### Search among crystals of space group R3 for a target elastic constant C33

This search looks among 11 crystals of space group R3 for an elastic constant C33 of 249.90 GPa, within 6.00 GPa, calculating one candidate at a time with SevenNet-l3i5+D3(BJ) in SevenNet.

From earlier calculations, the volume per atom is known for every candidate:

| candidate | volume per atom (Å³) |
|---|---|
| LiNbAgSbO6 | 11.50 |
| ScAl5N6 | 10.94 |
| MgCdSn2O6 | 12.31 |
| KLiTa2O6 | 12.39 |
| LaY2ScO6 | 14.25 |
| Na2TaNbO6 | 12.09 |
| ScAlGa2O6 | 9.94 |
| ScGaIn2O6 | 11.89 |
| Al2GaInO6 | 9.82 |
| AlIn3O6 | 11.73 |
| Al5GaN6 | 10.58 |

Among crystals of space group R3, a larger volume per atom has mostly gone with a lower elastic constant C33 in earlier results. The search uses this as a guide.

1. The first candidate is Al5GaN6, with an elastic constant C33 of 361.34 GPa.
2. Too high. Next comes MgCdSn2O6, whose volume per atom is larger at 12.31 Å³, and it gives 181.54 GPa.
3. The last two results, joined by a straight line, suggest a volume per atom near 11.65 Å³. Next is AlIn3O6 (11.73 Å³), the closest remaining, with 230.39 GPa.
4. Drawing a straight line through the last two results points to a volume per atom of about 11.50 Å³. LiNbAgSbO6, with 11.50 Å³, is nearest among those left and gives 234.49 GPa.
5. Since the result is too low, ScAl5N6 is chosen for its smaller volume per atom (10.94 Å³). It gives 245.75 GPa.

This is within the tolerance of the target, so this crystal is the one sought.